The question is which of 12 crystals of space group I4/mmm has a Young's modulus of 42.3 GPa to within 10.0 GPa. The Young's modulus is obtained candidate by candidate from PET-OMAD-S calculations in UPET. Each candidate has already had its mean nearest-neighbour distance calculated, and these earlier results are summarised below.

| candidate | mean nearest-neighbour distance (Å) |
|---|---|
| Ge3Te2S | 2.75 |
| Cd4CCl4 | 2.55 |
| CaPd2Ge2 | 2.64 |
| Be2Pd3 | 2.38 |
| HfCo2Si2 | 2.34 |
| YAlIn2N4 | 2.14 |
| TaWMo10 | 2.71 |
| YNi2Si2 | 2.43 |
| Ta4NbC5 | 2.21 |
| La3Te2S | 2.97 |
| Ti2MoCN2 | 2.11 |
| Cd2SnS3 | 2.69 |

For crystals of space group I4/mmm, earlier results indicate that the mean nearest-neighbour distance and the Young's modulus mostly move in opposite directions, with a larger mean nearest-neighbour distance going with a lower Young's modulus. We let this guide the search.

We start with HfCo2Si2 and obtain a Young's modulus of 262.7 GPa.

Since the result is above the target, we turn to a crystal with a larger mean nearest-neighbour distance, namely Ge3Te2S (2.75 Å). It gives 84.5 GPa.

That is too high, so the next candidate should have a larger mean nearest-neighbour distance: La3Te2S, with 2.97 Å, which gives 43.3 GPa.

The search is thus finished after three runs, since this crystal is the one we set out to find.